For Rb2BrCl (P4/mmm), the biaxial strain in the (001) plane is varied until the minimum optical phonon frequency comes to 28.8 cm⁻¹ within 0.8 cm⁻¹, with each run calculated by PBE in Quantum ESPRESSO. Runs are possible only at the following settings: -1.5, 0, +1.5 and +3 %.

A first run at 0 % comes out at 39.1 cm⁻¹. That is too high, and one run does not show which way to go, so a second run follows at -1.5 %. It gives 43.7 cm⁻¹. The linear estimate through the last two points is about +3.4 %. At +3 %, the nearest setting available, the result is 28.5 cm⁻¹. With this result inside the tolerance, no further runs are needed.